Candidates from 12 crystals of four elements are calculated one by one with HSE06 in VASP until one has a band gap of 2.0 eV within 0.2 eV. The calculations use structures previously relaxed with r2SCAN. For all candidates, the mean atomic mass is known beforehand and listed below.

```
candidate,structure,mean atomic mass (u)
LuScTi2O7,C2/m,39
Ba2HfTiO6,Fm-3m,60
Lu2BeP2S,P-6m2,75
Mg2GeSnO6,R3,34
Al2Ga3Sb4As,Imm2,83
In2BAsP2,P3m1,63
LaYNb2O8,P2,45
Na2TaNbO6,R-3,42
AlGaIn3Sb5,Pm,105
AlGa2InP4,P-4m2,51
Cu4GeSnTe6,Cm,101
VCu3Se2S2,Cmm2,58
```

For crystals of four elements, earlier results indicate that the band gap is mostly smaller where the mean atomic mass is higher. This guides the choice.

AlGaIn3Sb5 comes first and gives 0.6 eV.

Being too low, the result calls for a lower mean atomic mass. Al2Ga3Sb4As, with 83 u, gives 1.1 eV.

Linearly, the last two results point to a mean atomic mass of about 43 u. Among the remaining candidates, Na2TaNbO6 (42 u) is closest. It gives 3.7 eV.

A higher mean atomic mass should lower the result, so In2BAsP2 (63 u) is calculated next, giving 0.0 eV.

A linear estimate from the last two results places the target at a mean atomic mass of about 52 u. The closest remaining candidate is AlGa2InP4, at 51 u, which gives 2.2 eV.

This crystal matches the target of 2.0 eV within tolerance and is the one sought, found after five runs.